### Which of the crystals of space group Pm has the wanted band gap

The target was a band gap of 2.568 eV, within 0.100 eV, and the candidates were 12 crystals of space group Pm. I calculated them one at a time with HSE06@PBE in GPAW. All structures had been relaxed with PBEsol first, and the calculations here were done on those.

The mean atomic mass of each candidate was already known and is listed below.

```
candidate	mean atomic mass (u)
Al7BN8	19.48
ZrSi4GeN8	27.73
Mg2Ge5SnO8	41.15
SiGeSn4N8	49.12
Y2GaAsN4	47.31
Ga3InN4	47.50
Mg3Zn3W2N8	46.80
YGa2BN4	36.90
TaNbSb2O10	48.38
Zr3HfSe8	90.33
Zr3Si3N8	33.57
BaCaZr2O6	45.59
```

For crystals of space group Pm, a higher mean atomic mass had mostly gone with a smaller band gap in earlier results. I chose candidates with that in mind.

1. My first pick was Mg2Ge5SnO8, with a result of 1.698 eV.
2. Since the value was too low, I went for Zr3Si3N8, with a lower mean atomic mass of 33.57 u. It came out at 3.301 eV.
3. A straight line through the last two results put the target at a mean atomic mass of about 37.04 u. Of the crystals left, YGa2BN4 came nearest (36.90 u), and it gave 2.560 eV.

Since that was close enough to 2.568 eV, this crystal was the one sought.